At what pressure does the lattice parameter c of V2Se5 (I4/mmm) reach 10.6168 Å, within 0.1000 Å? We answer this with PET-OMat-S calculations in UPET. Runs are limited to 0, 2, 4 and 6 GPa, and no intermediate settings are available.

The initial calculation at 0 GPa yields 11.8540 Å. So far the value is too high. It is known that pressure usually shortens the lattice parameters. The search therefore moves to 2 GPa, which gives 11.3588 Å. The change was in the right direction but too small, so we move further to 4 GPa and obtain 10.6429 Å. The result is within the tolerance of the target value, so no further runs are needed.